For Al7As6P (R3m), I searched for the strain along [0001] under uniaxial stress that brings the volume per atom to 22.943 Å³ ± 0.030 Å³. All runs used PBE in the unnamed code. Only the settings -1.2, 0, +1.2 and +2.4 % are open to me for calculations.

At +2.4 %, the first result was 23.446 Å³.

The value so far is too high. Since stretching a crystal usually gives it more volume, I moved to 0 %, which gave 23.104 Å³.

The linear estimate from the two latest runs is −1.1 %. Taking the nearest setting, −1.2 %, I obtained 22.936 Å³.

The result lies within the tolerance of the target, so no further runs are needed.

The following table gives each run I performed, in the order in which it was done.

| strain (%) | volume per atom (Å³) |
|---|---|
| 2.4 | 23.446 |
| 0 | 23.104 |
| −1.2 | 22.936 |